# Finding the pressure at which LaScO3 (P3m1) reaches a wanted mean nearest-neighbour distance

For LaScO3 (P3m1), we ask which pressure gives a mean nearest-neighbour distance of 2.14 Å, with a tolerance of 0.01 Å, and answer it with PBEsol runs in GPAW 26.7.0. Runs can be performed at 0, 4, 8 and 16 GPa, but not at any intermediate setting.

At 0 GPa, the first result is 2.18 Å.

So far the value is too high. We know that pressure usually brings the atoms closer together, so the search continues with 4 GPa and obtains 2.17 Å.

The last two runs suggest, on a straight line, a setting of about 16.0 GPa. We use 16 GPa and get 2.14 Å.

This matches the target of 2.14 Å within the tolerance, so the search ends.